This search goes through 8 films with (110) faces to find one with an ionisation energy of 7.538 eV within 0.100 eV. The calculations use PBEsol in VASP 6.6.1, one crystal at a time.

The following table lists the band gap of each candidate, taken from earlier calculations.

| candidate | crystal structure | film | band gap (eV) |
|---|---|---|---|
| PbSe(110) | rock salt | 4.3 Å | 1.519 |
| GaSb(110) | zinc blende | 8.6 Å | 0.485 |
| Pb2TeS(110) | P4/mmm | 12.6 Å | 0.503 |
| LiGaS2(110) | Pna2_1 | 10.1 Å | 1.853 |
| Sc4GaN5(110) | C2/m | 11.9 Å | 0.686 |
| LiAlF4(110) | P-43m | 11.7 Å | 6.506 |
| HgS(110) | zinc blende | 8.3 Å | 0.705 |
| MgV2O6(110) | C2/m | 6.5 Å | 2.541 |

Earlier results for films with (110) faces show that those with a larger band gap mostly have a higher ionisation energy. This guides the choice of the next candidate. For LiAlF4(110), the first crystal calculated, the result is 9.722 eV. Since the value is too high, the next candidate is MgV2O6(110), with a smaller band gap of 2.541 eV. Its result is 7.510 eV. This crystal is the one sought, and the search ends with two runs in total.